**Selection of a crystal by mean nearest-neighbour distance from crystals that contain oxygen**

Among 14 crystals that contain oxygen, the search looks for a mean nearest-neighbour distance of 2.009 Å, allowing 0.020 Å. Each candidate is calculated separately with PET-OMat-S in UPET 0.3.1.

Candidates, with their mean atomic mass as already known:

```
candidate,mean atomic mass (u)
YCd4PO4 (P4/mmm),63.4
ZrTiO4 (P2_12_12),33.8
MgSnO3 (Pnma),38.2
LaFeAsO (P4/nmm),71.4
Cu2O3 (Pn-3m),35.0
ZrHf2SiO8 (Cm),50.4
HfTi2N2O (I4mm),53.0
SbO2 (C2/c),51.3
WMo3O12 (P1),41.5
TiBiO3 (cubic perovskite),61.0
MgMnO3 (I4/mcm),25.4
NaFeO2 (P4_12_12),27.7
Ba3HfSn2O9 (P4/mmm),64.8
WSO6 (P4/mmm),39.0
```

The choice of the next candidate follows a trend from earlier results for crystals that contain oxygen: where the mean atomic mass is higher, the mean nearest-neighbour distance is mostly larger as well.

The first candidate is WMo3O12. Its mean nearest-neighbour distance comes out as 1.787 Å.

The value is too low. The candidate TiBiO3 has a higher mean atomic mass, 61.0 u, and its result is 2.147 Å.

The last two results define a straight line that reaches the target at a mean atomic mass of about 53.5 u. The next candidate, HfTi2N2O (53.0 u), gives 2.118 Å.

The result exceeds the target. Next comes ZrHf2SiO8, whose mean atomic mass is lower at 50.4 u. Result: 1.895 Å.

This is too low, so the next candidate has a higher mean atomic mass: SbO2, with 51.3 u. It gives 2.024 Å.

The crystal meets the criterion, so no further candidate is needed. Total: five runs.